Search for a target minimum direct gap among crystals of space group Pm-3m

Out of 10 crystals of space group Pm-3m, I wanted one whose minimum direct gap came to 2.893 eV within 0.100 eV. I ran G0W0@PBE calculations in VASP 6.6.1, one candidate after another. The geometries came from an earlier relaxation with PBEsol.

Here is the mean atomic mass for each candidate, which was known beforehand.

```
candidate  mean atomic mass (u)
Sr3PCl3                    57.2
K3BrO                      42.6
SrCd3F8                    48.1
Ca3PCl3                    36.8
Sr3SbCl3                   70.1
Ba4Te3Se                  126.4
Mg3PCl3                    30.0
Sr3CaSe4                   77.4
Sr3PN                      61.6
Sr3SbN                     79.7
```

Earlier results for crystals of space group Pm-3m showed that those with a higher mean atomic mass mostly had a smaller minimum direct gap, so I used that to guide the choice.

1. My first pick was Mg3PCl3, with a result of 3.866 eV.
2. Since the value was too high, I went for SrCd3F8, with a higher mean atomic mass of 48.1 u. It came out at 6.186 eV.
3. The step to SrCd3F8 led away from the target, against expectation, so the mean atomic mass did not tell the whole story. The search continued. Since the value was too high, I went for Ba4Te3Se, with a higher mean atomic mass of 126.4 u. It came out at 2.533 eV.
4. The result fell short, so the next pick was Sr3SbN, which has a lower mean atomic mass (79.7 u). That gave 0.511 eV.
5. The step to Sr3SbN led away from the target, against expectation, so the mean atomic mass did not tell the whole story. The search continued. Since the value was too low, I went for Sr3PCl3, with a lower mean atomic mass of 57.2 u. It came out at 2.857 eV.

That matched the target of 2.893 eV within the tolerance, which made this crystal the answer.